Which of 11 crystals of three elements has a formation energy of -0.65 eV/atom, within 0.10 eV/atom? The formation energy is calculated for one candidate at a time with PBEsol in the unnamed code.

Earlier calculations give the mean nearest-neighbour distance of each candidate, as listed below.

| candidate | structure | mean nearest-neighbour distance (Å) |
|---|---|---|
| LiBS2 | I-42d | 2.05 |
| TiTaO4 | P-4m2 | 1.97 |
| V3As2Se3 | P-62m | 2.48 |
| CeCuSn | P6_3/mmc | 2.81 |
| Zr2CN | R3m | 2.15 |
| NbAlO4 | Pnc2 | 1.88 |
| InBP2 | P-3m1 | 2.35 |
| TiTaO4 | I4_1md | 1.99 |
| NaNb2O5 | Cmmm | 2.07 |
| MgInNi2 | Heusler | 2.64 |
| MgNi2P | Pnma | 2.32 |

For crystals of three elements, earlier results give a useful rule: when the mean nearest-neighbour distance is larger, the formation energy is mostly higher too. The choice below follows this rule.

The first calculation is for Zr2CN and gives -0.92 eV/atom. The value is short of the target, so a crystal with a larger mean nearest-neighbour distance comes next. For InBP2, with 2.35 Å, the result is 0.27 eV/atom. This is too high, so the next candidate should have a smaller mean nearest-neighbour distance. We take MgNi2P, whose mean nearest-neighbour distance is 2.32 Å. It gives -0.61 eV/atom. This result is within the tolerance, so this is the crystal being sought.